## Finding the pressure that gives CsRbPtCl6 (F-43m) a chosen density

Our task is to find the pressure that brings the density of CsRbPtCl6 (F-43m) to 4.73 g/cm³, within 0.06 g/cm³. Each trial is a calculation with PET-MAD-S 1.6, run in UPET. The choice is restricted. Runs are possible at 0, 2, 4 and 8 GPa, and not at values in between.

Our first run is at 0 GPa. It yields 3.94 g/cm³. Here the result is too low. Since pressure raises the density, we can tell where to look rather than guess. The next run uses 4 GPa, and it yields 4.69 g/cm³. That is close enough to 4.73 g/cm³, and we can stop here.